Question: at what pressure does the density of FeC5O5 (C2/c) reach 2.18 g/cm³, within 0.02 g/cm³? I answered this with r2SCAN+D3(BJ) calculations in the unnamed code. There are no runs outside 0, 1.5, 3 and 4.5 GPa, so intermediate settings cannot be checked.

A first run at 0 GPa yields 1.97 g/cm³. Current result: too low. Pressure raises the density, so the correction points one way, and 1.5 GPa is the next run. It gives 2.18 g/cm³. This meets the target within the tolerance. Total: two runs.